**Picking a crystal by maximum zone-centre phonon frequency without LO shift from crystals that contain hafnium**

Question: which of the 11 crystals that contain hafnium has a maximum zone-centre phonon frequency without LO shift of 306.4 cm⁻¹, within 20.0 cm⁻¹? I calculate the maximum zone-centre phonon frequency without LO shift with optB88-vdW in SIESTA 5.4.2, one candidate at a time. The mean nearest-neighbour distance of every candidate is known from earlier calculations. I list them here.

| candidate | mean nearest-neighbour distance (Å) |
|---|---|
| HfSeS (P3m1) | 2.600 |
| HfGeN2 (P4/mmm) | 2.295 |
| ZrHfN2 (P4/mmm) | 2.289 |
| HfIN (R-3m) | 2.459 |
| Hf2TiO6 (C222) | 1.876 |
| HfPbO3 (P4mm) | 2.171 |
| HfSnO4 (P-4m2) | 2.071 |
| HfTiCN (P4/mmm) | 2.225 |
| HfC (rock salt) | 2.325 |
| ZrHfSeS3 (P3m1) | 2.586 |
| BaSrHf2O6 (Fm-3m) | 2.255 |

In earlier results for crystals that contain hafnium, mean nearest-neighbour distances and maximum zone-centre phonon frequencies without LO shift mostly move in opposite directions, a larger mean nearest-neighbour distance with a lower maximum zone-centre phonon frequency without LO shift. That guides which candidate I try. The first crystal I calculate is BaSrHf2O6, with a maximum zone-centre phonon frequency without LO shift of 832.4 cm⁻¹. Too high. I switch to a larger mean nearest-neighbour distance, choosing ZrHfSeS3 at 2.586 Å: 325.0 cm⁻¹. This is the crystal I was looking for, and the search ends after two runs.